Which of 15 crystals that contain bismuth has a band gap of 1.96 eV, within 0.09 eV? The band gap is calculated with PBEsol in FLEUR, one candidate at a time. All calculations start from structures that had been relaxed with HSE06.

Known values of the mean atomic mass for the candidates are listed here.

```
candidate            mean atomic mass (u)
Bi4TeSO4 (Cmmm)                    105.96
Li9BiSb2 (Immm)                     42.91
Ca8Bi3SbO2 (Amm2)                   78.67
BaCa2PbBiSbS (I4mm)                112.50
GaWBiO6 (P312)                      62.06
Bi2TeO2 (I4/mmm)                   115.51
YBiO3 (P3m1)                        69.18
Ba2TaBiO6 (C2/m)                    76.06
SrBiAsO6 (P312)                     51.95
Ba2BiSbO6 (R-3)                     70.14
Bi2SO2 (I4/mmm)                     96.40
Ca8Bi3AsO2 (Amm2)                   75.32
GaBiTeO6 (P312)                     55.81
YBiSeO2 (Cmcm)                      81.77
Bi2SeO2 (I4/mmm)                   105.79
```

Among crystals that contain bismuth, a higher mean atomic mass mostly goes with a smaller band gap, as earlier results show. The search uses this to pick candidates.

First comes Bi2SeO2, whose band gap is 0.40 eV.

The result is too low. With a lower mean atomic mass of 69.18 u, YBiO3 is next and gives 2.59 eV.

A straight line through the last two results puts the target at a mean atomic mass of about 79.71 u. Of the remaining candidates, Ca8Bi3SbO2 comes nearest, at 78.67 u, and gives 0.83 eV.

Linear estimate for the mean atomic mass: about 72.58 u. The nearest remaining candidate, Ba2BiSbO6 at 70.14 u, gives 1.90 eV.

Its value matches the target of 1.96 eV within the tolerance, so this is the crystal we were looking for.